### Adjusting biaxial strain in the (001) plane to reach a target volume per atom for Mg4SiSnO8 (F-43m)

I want the biaxial strain in the (001) plane that brings the volume per atom of Mg4SiSnO8 (F-43m) to 11.048 Å³, within 0.030 Å³, and I find it through PBE calculations in VASP. Runs are possible at -1.5, 0, +1.5 and +3 %, and at no settings outside this list.

Starting at 0 %, I get 10.709 Å³. So far the result has been too low. Stretching a crystal usually gives it more volume, which is why I chose +1.5 % for the next run. The result was 10.878 Å³. The straight line through the last two results crosses the target at about +3.0 %. At the nearest setting, +3 %, I get 11.055 Å³. The value is within the tolerance, which completes the search in three runs.